## Target band gap for SnSb2Te2S2 (single layer): a scan over biaxial strain in its plane

This search looks for the biaxial strain in its plane that brings the band gap of SnSb2Te2S2 (single layer) to 0.506 eV. A deviation of up to 0.005 eV is accepted. All runs use PBE in FLEUR MaX-R8.1. Structural relaxation was done separately, using PBEsol. The set of possible settings was limited to -1, -0.5, 0, +0.5 and +1 %.

At +0.5 %, the calculation yields 0.426 eV. The value is too low. A single run cannot show the trend, so we also run at −0.5 %. That gives 0.492 eV. The result moved toward the target but fell short. We continue to −1 %. This gives 0.504 eV. The tolerance is met, and the search stops after three runs.